## Screening crystals that contain silicon for a chosen bulk modulus

Which of 11 crystals that contain silicon has a bulk modulus of 231 GPa, within 6 GPa? The bulk modulus is calculated with LDA in VASP, one candidate at a time. The table lists the formation energy of each candidate from earlier calculations.

| candidate | formation energy (eV/atom) |
|---|---|
| WMoSi4 (Cmmm) | -0.51 |
| Si4GeSn5 (Imm2) | 0.11 |
| Zn2Si (antifluorite) | 0.12 |
| Si2Ge3C (I-4m2) | 0.39 |
| TiSiC2 (P-4m2) | -0.10 |
| TiSi (Cmmm) | -0.63 |
| VWSi2 (Pmmm) | -0.14 |
| TiSi3C4 (P3m1) | -0.16 |
| SiC (zinc blende) | -0.27 |
| SiGe9 (I-4m2) | 0.01 |
| PtIrSi2 (Pmn2_1) | -0.79 |

Among crystals that contain silicon, a higher formation energy mostly goes with lower values of bulk modulus, according to earlier results. The search uses this.

Calculated first, WMoSi4 gives 239 GPa.

This is more than the target, which points toward a higher formation energy. TiSi3C4, with -0.16 eV/atom, gives 211 GPa.

By a straight line through the last two points, the target lies at a formation energy near -0.41 eV/atom. The closest candidate left, SiC at -0.27 eV/atom, yields 227 GPa.

Being close enough to 231 GPa, this crystal ends the search.